### Screening crystals that contain platinum for bulk modulus

Which of 13 crystals that contain platinum has a bulk modulus of 120.1 GPa, within 7.0 GPa? Candidates are calculated one after another with PBEsol in Quantum ESPRESSO 7.5. Earlier calculations give the formation energy of each candidate, as listed below.

| candidate | structure | formation energy (eV/atom) |
|---|---|---|
| HfPt | Cmcm | -1.13 |
| TaTlPt | half-Heusler | -0.06 |
| Cu2Pt | Immm | -0.11 |
| Y3ScPt4Sb4 | P-43m | -1.21 |
| Li2InPt | F-43m | -0.56 |
| PtWMo2 | P4/mmm | -0.08 |
| PtAs2 | Pa-3 | -0.53 |
| PtRhMo6 | Pm-3 | -0.07 |
| YSc3Pt4Sb4 | P-43m | -1.19 |
| ScPt | CsCl type | -1.20 |
| Al2Pt | antifluorite | -0.86 |
| Cu6AuPt | Fm-3m | -0.10 |
| Al3Pt5 | Cmmm | -0.91 |

In earlier results for crystals that contain platinum, crystals whose formation energy is higher mostly had a higher bulk modulus. The search follows this rule within the family.

For Al3Pt5, the first candidate, the calculation gives 228.0 GPa.

Since the result exceeds the target, Y3ScPt4Sb4 follows, its formation energy being lower at -1.21 eV/atom. The result is 114.5 GPa.

This crystal matches the target of 120.1 GPa and is the one that was looked for. The search ends after two runs.